The aim is to identify which of 14 crystals that contain copper has a mean nearest-neighbour distance of 2.737 Å, within 0.030 Å. The mean nearest-neighbour distance is calculated for one candidate at a time with vdW-DF-C09 in SIESTA 5.4.2. Known values of the mean atomic mass for all candidates are given in the following table.

<table>
<tr><th>candidate</th><th>mean atomic mass (u)</th></tr>
<tr><td>Ga2Cu2SeS3 (C2)</td><td>55.2</td></tr>
<tr><td>Cu2O (Pn-3m)</td><td>47.7</td></tr>
<tr><td>In2Cu3Sb (Amm2)</td><td>90.3</td></tr>
<tr><td>Al2Cu (I4/mcm)</td><td>39.2</td></tr>
<tr><td>Al8CoCuRh2Ru4 (Cmmm)</td><td>59.3</td></tr>
<tr><td>Al2CuPSe2 (I-4m2)</td><td>51.1</td></tr>
<tr><td>AlCuTe2 (I-42d)</td><td>86.4</td></tr>
<tr><td>InCu2 (P6_3/mmc)</td><td>80.6</td></tr>
<tr><td>Zn5CuO6 (P3m1)</td><td>40.5</td></tr>
<tr><td>NiCu4Ag2 (I4mm)</td><td>75.5</td></tr>
<tr><td>Cu3Ag3Sn2 (Pmm2)</td><td>94.0</td></tr>
<tr><td>AlCuS2 (P6_3/mmc)</td><td>38.7</td></tr>
<tr><td>TiAlCu6 (Pmm2)</td><td>57.0</td></tr>
<tr><td>CaCu2O2 (I4_1/amd)</td><td>39.8</td></tr>
</table>

The choice of candidates is guided by earlier results for crystals that contain copper, in which a higher mean atomic mass mostly goes with a larger mean nearest-neighbour distance. A first calculation for Al2Cu gave a mean nearest-neighbour distance of 2.528 Å. As the last result is too low, Ga2Cu2SeS3, with a higher mean atomic mass (55.2 u), was calculated next and gave 2.303 Å. The result for Ga2Cu2SeS3 moved away from the target, contrary to the rule of thumb, so the mean atomic mass is evidently not the only factor. The search continues. Being below the target, the result points to a higher mean atomic mass. For AlCuTe2 (mean atomic mass 86.4 u), the calculation gave 2.607 Å. To bring the value up, the next pick had a higher mean atomic mass. It was Cu3Ag3Sn2, whose mean atomic mass was 94.0 u, and the result was 2.749 Å. This is within the tolerance of the target, so this crystal is the one sought, and the search was ended after four runs.